The aim is to find, among 8 crystals of four elements, a crystal whose maximum zone-centre phonon frequency without LO shift is 201.3 cm⁻¹ to within 20.0 cm⁻¹. Candidates are calculated one after another using HSEsol in the unnamed code. Values of the volume per atom, known from earlier calculations, are listed for all candidates below.

| candidate | structure | volume per atom (Å³) |
|---|---|---|
| Sr2ScRuO6 | Fm-3m | 12.320 |
| CuBC4N4 | P-43m | 15.638 |
| LiAl2AgSe4 | I-4 | 23.291 |
| LiAl2AgTe4 | I-4 | 29.422 |
| Ca2ScRuO6 | Fm-3m | 11.917 |
| LiGaSeS | I2_12_12_1 | 21.033 |
| LiAl2AgS4 | I-4 | 20.045 |
| NaGa2AgTe4 | I-4 | 31.429 |

Previous calculations on crystals of four elements show that a lower maximum zone-centre phonon frequency without LO shift is mostly found together with a larger volume per atom. The next candidate is chosen with this in mind. LiAl2AgSe4 is calculated first. Its maximum zone-centre phonon frequency without LO shift is 376.3 cm⁻¹. The last value being too high, LiAl2AgTe4 follows, with a larger volume per atom of 29.422 Å³. It returns 337.5 cm⁻¹. Since the value exceeds the target, the next candidate has a larger volume per atom. This is NaGa2AgTe4 (31.429 Å³), which yields 214.0 cm⁻¹. With this result inside the tolerance, the crystal is identified and the search stops.